This section asks which of 11 crystals of space group I-4 reaches a minimum direct gap of 1.8 eV, to within 0.2 eV. Candidates are calculated one by one with mBJ in VASP. Structural relaxation preceded these calculations and was done with PBEsol.

The following table lists the mean atomic mass, which is known for every candidate.

| candidate | mean atomic mass (u) |
|---|---|
| HfGe2SnO8 | 48 |
| ZrHfGeSnO8 | 49 |
| ZnCu2SiSe4 | 67 |
| LiZnPS4 | 33 |
| MgCdSn2P4 | 62 |
| In5SbP4 | 82 |
| MgCdSn2As4 | 84 |
| AlNO4 | 17 |
| ScCdSbS4 | 58 |
| Al5SbP4 | 38 |
| Ga5SbP4 | 59 |

Within crystals of space group I-4, earlier results show a trend. Those whose mean atomic mass is higher mostly have a minimum direct gap that is smaller. This trend guides which candidate is taken next. The first candidate, ZrHfGeSnO8, gives 5.2 eV. The result is above the target. The next candidate, MgCdSn2As4, has a higher mean atomic mass of 84 u and gives 0.8 eV. A straight line through the last two points indicates a mean atomic mass of about 76 u, and In5SbP4, whose mean atomic mass of 82 u is the nearest among the rest, returns 1.3 eV. A result that is too low calls for a lower mean atomic mass. The candidate ZnCu2SiSe4 has 67 u. It yields 1.5 eV. Being below the target, this calls for a candidate with a lower mean atomic mass. MgCdSn2P4, at 62 u, gives 1.7 eV. This value is within the tolerance. The search thus ends after five runs with this crystal.